Adjustment of biaxial strain in its plane to set the electron affinity of MoSe2 (single layer)

The electron affinity of MoSe2 (single layer) was to be brought to 4.003 eV, within 0.010 eV, by choice of the biaxial strain in its plane. The runs used PBE in Quantum ESPRESSO. No runs were possible between or beyond the listed settings, which were -1, -0.5, 0, +0.5 and +1 %.

The search began at 0 %, which gave 3.864 eV. The value was too low. With only one run, the direction was unknown, so a second run followed at -0.5 %, giving 3.790 eV. The last two runs, joined by a straight line, met the target near +0.94 %. The next run used +1 %, as near as was available, and gave 4.010 eV. Target met: 4.010 eV at +1 %, after three runs.